We ask at which strain along [111] under uniaxial stress the band gap of SiC (zinc blende) reaches 1.084 eV, within 0.008 eV, and answer this with PBEsol calculations in Quantum ESPRESSO. It should be kept in mind that the calculations were restricted to 0, +1.5, +3 and +4.5 %.

The first run, at 0 %, gives 1.243 eV.

A value that is too high at the very end of the range leaves only one direction open. The search accordingly moves to +3 %, where the result is 1.139 eV.

From a linear estimate based on the last two runs, the target should lie near +4.6 %. A run at the nearest available setting, +4.5 %, gives 1.081 eV.

This meets the target of 1.084 eV within the tolerance, which concludes the search after three runs.